Calculations with PBEsol in VASP 6.6.1 are made for one candidate at a time to find which of 11 crystals of three elements has a density of 3.0 g/cm³ to within 0.3 g/cm³. Candidates and their known mean atomic masses:

| candidate | structure | mean atomic mass (u) |
|---|---|---|
| Zr4CN3 | Pm-3m | 52 |
| Zr3TiS8 | I-42m | 48 |
| NaAgO | P-42m | 49 |
| TiNbSi2 | Cmmm | 49 |
| Ca2PCl | R-3m | 37 |
| PrCdAg2 | Heusler | 117 |
| HfIn2N3 | Immm | 75 |
| Cs3KF4 | Pm-3m | 64 |
| ZrNbN2 | Pmm2 | 53 |
| NbW2Mo | P4mm | 139 |
| RbNaO | P4/nmm | 41 |

Guiding rule, from earlier results for crystals of three elements: the mean atomic mass and the density mostly rise together, so a higher mean atomic mass points to a higher density.

First candidate: PrCdAg2. Calculated density: 9.0 g/cm³.

Above target. The next candidate, Cs3KF4, has a lower mean atomic mass of 64 u and returns 4.3 g/cm³.

This is too high, so a crystal with a lower mean atomic mass is next: Zr4CN3, with 52 u. It gives 7.2 g/cm³.

The result for Zr4CN3 moved away from the target, against the rule of thumb. Mean atomic mass is therefore not the only factor. The search continues. Since the result is above target, Ca2PCl is chosen for its lower mean atomic mass of 37 u. It gives 2.5 g/cm³.

Fitting a straight line to the last two results gives a mean atomic mass near 39 u. RbNaO, with 41 u, is closest among those left and returns 3.1 g/cm³.

The value agrees with 3.0 g/cm³ within tolerance, which identifies this crystal as the one being searched for.